Locating a wanted band gap among crystals that contain aluminium

Among 10 crystals that contain aluminium, the search is for a crystal with a band gap of 0.5 eV, within 0.1 eV, and the candidates are taken one by one and calculated with PBE+rVV10L using VASP 6.6.1. Structural relaxation had been performed earlier with PBE, and the resulting crystal structures were used as they were. For all candidates the mean atomic mass is known in advance, as the following table shows.

| candidate | mean atomic mass (u) |
|---|---|
| AlInBiSb (R3m) | 118.1 |
| AlIn7As2P6 (C2) | 72.9 |
| Al2AsP (C2) | 40.0 |
| AlGaIn5N7 (R3m) | 54.9 |
| AlGaCu2Te4 (I-4) | 91.8 |
| La2AlRuO6 (P4/mmm) | 50.2 |
| CaLaAlO4 (I4mm) | 38.6 |
| AlGaO3 (R32) | 28.9 |
| Al4Ir3 (C2/m) | 97.8 |
| AlFeCo2 (Heusler) | 50.2 |

Previous results for crystals that contain aluminium suggest an opposing trend: where the mean atomic mass is higher, the band gap is mostly smaller, and the search draws on this.

The first crystal calculated is Al4Ir3, which gives 0.0 eV.

The result lies below the target, so the next candidate should have a lower mean atomic mass. This is AlIn7As2P6, whose mean atomic mass is 72.9 u, and it yields 0.4 eV.

With this result, the crystal in question is identified as the one that was sought, after two runs in total.